For In2PI (P3m1), the aim is a change in volume per atom of -12.677 %, within 0.500 %, and the pressure needed for it is sought through calculations with PBE+D3(BJ) in VASP. Runs could be performed at 1.5, 3, 4.5 and 6 GPa and at no other settings.

At 6 GPa, the first run yields -13.726 %.

With the first run placed at the extreme end of the range and its result too low, the search could only move in one direction. 4.5 GPa was therefore tried next, giving -11.447 %.

For the neighbouring settings 4.5 GPa and 6 GPa, the results fall on either side of -12.677 % and both lie outside the tolerance. 6 GPa is the closer, with -13.726 %. A straight line between the two results meets the target at about 5.3 GPa.